### Selecting one of the crystals that contain gallium by elastic constant C44

This section searches 9 crystals that contain gallium for one with an elastic constant C44 of 33.4 GPa within 4.0 GPa. Each candidate's elastic constant C44 is calculated in turn with r2SCAN, using the unnamed code. Earlier calculations give the following values of mean nearest-neighbour distance for the candidates.

| candidate | structure | mean nearest-neighbour distance (Å) |
|---|---|---|
| GaInN2 | P3m1 | 1.994 |
| LuGaO3 | P6_3cm | 1.978 |
| AlGaBAs3 | P3m1 | 2.268 |
| Al3Ga2InP6 | P31m | 2.379 |
| LuGaIn2O6 | P-6m2 | 2.065 |
| LaGaRu | P4/nmm | 2.704 |
| GaAg2BSe4 | I-4 | 2.267 |
| YGaN2 | P4/mmm | 2.312 |
| MgGaInTe4 | I-4 | 2.692 |

Previous results show a tendency, within crystals that contain gallium, for a larger mean nearest-neighbour distance to go with a lower elastic constant C44. This informs the order in which candidates are examined.

The first candidate is LuGaO3, whose elastic constant C44 comes out at 115.3 GPa. With the value above the target, a candidate with a larger mean nearest-neighbour distance is needed, and Al3Ga2InP6 (2.379 Å) gives 40.0 GPa. Since the result is above the target, MgGaInTe4 is chosen next for its larger mean nearest-neighbour distance of 2.692 Å. Its result is 21.3 GPa. No crystal meeting the requirement was identified. The results gathered so far, together with the selection rule, indicate a mean nearest-neighbour distance in the range 2.379 Å to 2.692 Å. There is no untried candidate in that range. Of the crystals examined, Al3Ga2InP6 came nearest, at 40.0 GPa.